The volume per atom of Ti2NbN3 (C2/m) should reach 9.700 Å³ within 0.010 Å³. The biaxial strain in the (001) plane is varied to find the point. Method: MACE-MPA-0, program: MACE. The available settings are -3, -2, -1 and 0 %. No others can be run.

Starting point: 0 %. Result: 9.976 Å³. The value so far is too high. It is known that stretching a crystal usually gives it more volume. So the next setting is -1 %. It gives 9.888 Å³. By a straight line through the last two results, the target lies near -3.1 %. -3 % is the closest setting available. It yields 9.706 Å³. This is within the tolerance. The search ends here.